The aim of this part of the work was to locate the biaxial strain in the (001) plane for which the density of Fe8Co5Pd3 (Cmm2) equals 8.82 g/cm³ within a tolerance of 0.03 g/cm³. The calculations were carried out with PBE in VASP 6.6.1. Since runs are possible only at -3, -1.5, 0, +1.5 and +3 %, the answer is restricted to these values.

An initial calculation at -3 % yields 9.09 g/cm³. It is known that stretching a crystal usually lowers its density. As the current result was too high, this pointed to -1.5 % as the next setting, and the run there gave 8.96 g/cm³. From a linear estimate through the previous two runs, the target should lie at about +0.1 %. The closest setting that can be used is 0 %, and it gives 8.83 g/cm³. This is close enough to the target of 8.82 g/cm³ to fall within the tolerance, which ended the search.